**Adjusting pressure to reach a target volume per atom in Cu (fcc)**

Goal: find the pressure at which the volume per atom of Cu (fcc) equals 11.0 Å³ to within 0.1 Å³. Method: PBE calculations in the unnamed code. The available settings are -2, 0, 0.9, 2.1, 4.5, 9, 15, 22.5 and 30 GPa. Values between them cannot be run.

The first run, at 0 GPa, gives 12.0 Å³.

The next run uses 0.9 GPa and gives 11.9 Å³. This choice follows from two facts: the value so far is too high, and pressure lowers the volume per atom.

The linear estimate from the last two runs is about 9.00 GPa. At 9 GPa, the nearest available setting, the result is 11.3 Å³.

A straight line through the last two runs reaches the target at about 13.05 GPa. The nearest available setting is 15 GPa, and it gives 11.0 Å³.

No further runs are needed, because this value is within the tolerance. In total, the search took four runs.